Runs with r2SCAN in VASP are used to find the strain along [001] under uniaxial stress at which Sc4InN5 (Immm) reaches a density of 5.17 g/cm³. A deviation of up to 0.01 g/cm³ is accepted. The settings available for runs are -1.2, 0, +1.2 and +2.4 %, and no others.

The first run, at +1.2 %, gives 5.13 g/cm³.

The value so far is too low. We know that stretching a crystal usually lowers its density. This points to -1.2 % as the next setting. It gives 5.20 g/cm³.

The last two runs, joined by a straight line, hit the target near -0.2 %. The closest available setting is 0 %, which gives 5.17 g/cm³.

This result meets the target. The search stops after three runs.